Search among lead-doped crystals for a target substitution energy

The question is which of 13 lead-doped crystals has a substitution energy of 2.2 eV, within 0.3 eV. The substitution energy is calculated with PBEsol in VASP, one candidate at a time. The distance to the site's neighbours of each candidate is known from earlier calculations. The values are listed below.

```
candidate  crystal structure                                                                defect  mean distance to neighbours (Å)
TiMnNi2O6                 R3                                            Pb-doped, cell of 40 atoms                            2.323
AlGa2N3               Cmc2_1                                            Pb-doped, cell of 24 atoms                            2.219
In5As2P3                Imm2                                            Pb-doped, cell of 30 atoms                            2.728
Hf2SiAs3               P-4m2                                            Pb-doped, cell of 24 atoms                            2.776
ThSb2                   Cmme   Pb-doped, +1.5% biaxial strain in the (110) plane, cell of 24 atoms                            3.274
ZrHfN2                  R-3m                                            Pb-doped, cell of 28 atoms                            2.464
AlIn3P4                P-42m   Pb-doped, −2.4% biaxial strain in the (001) plane, cell of 32 atoms                            2.674
GaIn3As4                 R3m                                            Pb-doped, cell of 32 atoms                            2.771
ZrHfCN                   R3m                                            Pb-doped, cell of 28 atoms                            2.472
TaNb3P4                   C2                                            Pb-doped, cell of 32 atoms                            2.697
BN               zinc blende                                            Pb-doped, cell of 54 atoms                            1.978
Lu2O3                  P-3m1  Pb-doped, −1.5% biaxial strain in the (0001) plane, cell of 30 atoms                            2.429
Li7NbO6                   R3                                            Pb-doped, cell of 28 atoms                            2.331
```

For lead-doped crystals, earlier results link the distance to the site's neighbours to the substitution energy. A larger distance to the site's neighbours mostly means a lower substitution energy. Candidates are chosen accordingly. Run 1: Pb-doped TaNb3P4. Result: 4.7 eV. The last result is too high. A crystal with a larger distance to the site's neighbours is next. This is Pb-doped Hf2SiAs3, with a distance to the site's neighbours of 2.776 Å. It gives 2.3 eV. This is the crystal looked for. The search concludes.